Search over share of Si replaced by Ge for a target mean nearest-neighbour distance of Si2N2O (Cmc2_1)

A search was made for the share of Si replaced by Ge that brought the mean nearest-neighbour distance of Si2N2O (Cmc2_1) to 1.7330 Å, within 0.0060 Å, using calculations with PBEsol in the unnamed code. No settings other than 0, 25, 50, 75 and 100 % could be used for the runs.

Starting at 25 %, the calculation gave a value of 1.6833 Å. The value was below the target. To establish the direction of change, a second run was made at 50 %, and it gave 1.6980 Å. Since the last step had not gone far enough, the next run was made beyond it, at 75 %, yielding 1.7350 Å. As this was within the tolerance, the search stopped at that point.